Strain along [100] under uniaxial stress needed for a chosen uniaxial stress in TaW2Mo3 (Pm)

This entry tracks a search for the strain along [100] under uniaxial stress that brings the uniaxial stress of TaW2Mo3 (Pm) to -3.89 GPa, within 0.50 GPa, using EAM calculations in LAMMPS. Calculations are available only at the following settings: -1.5, -0.75, +0.75 and +1.5 %.

A first calculation at +0.75 % yields 2.33 GPa. The value so far is too high. Since more stretching needs more tensile stress, the next setting to try is -0.75 %, which gives -2.52 GPa. A straight line through the last two runs reaches the target at about -1.17 %. The nearest available setting is -1.5 %, which gives -5.23 GPa. No setting reaches the target within the tolerance. The target of -3.89 GPa lies between the results for -1.5 % and -0.75 %, which are neighbours, but neither is close enough. The nearer one is -1.5 %, with -5.23 GPa. A straight line between the two results would hit the target at about -1.13 %.